**Choosing the strain along [010] under uniaxial stress for a desired volume per atom in Y3TaO7 (C222_1)**

The target is a volume per atom of 13.64 Å³ for Y3TaO7 (C222_1), with a tolerance of 0.01 Å³, and the setting to be varied is the strain along [010] under uniaxial stress. The calculations are done with CHGNet 0.3.0 in the chgnet package. The calculations are possible at the settings -2, -1, 0, +1 and +2 % and at no others.

As a starting point, a run at 0 % yields 13.74 Å³.

Stretching a crystal usually gives it more volume, as is known from physics. With the current value too high, this fixes the side on which the next setting lies, and −2 % was therefore run. Its result was 13.64 Å³. The value now agrees with the target of 13.64 Å³ within the tolerance, and the search is complete after two runs.